**Selection by Young's modulus among crystals of space group R-3m that contain carbon**

PBEsol calculations in VASP 6.6.1, one candidate at a time, seek a Young's modulus of 489.02 GPa (within 20.00 GPa) among 10 crystals of space group R-3m that contain carbon.

Values of mean nearest-neighbour distance for the candidates, taken from earlier calculations:

```
candidate,mean nearest-neighbour distance (Å)
PbCN2,1.5824
ZnCN2,1.4659
BaCdC2O6,1.5553
ZrTaC2,2.2542
TiAlC2,2.1363
V2AlC,2.1878
Zr2CN,2.3054
Sb4C3,2.2538
CdCN2,1.5168
HgCN2,1.5319
```

For crystals of space group R-3m that contain carbon, earlier results link a larger mean nearest-neighbour distance mostly to a higher Young's modulus. The search uses this to choose candidates.

1. Starting with ZnCN2 gives 90.11 GPa.
2. Too low, hence a larger mean nearest-neighbour distance. ZrTaC2, at 2.2542 Å, gives 498.17 GPa.

With the result inside the tolerance of the target, this crystal is the one sought. The search took two runs.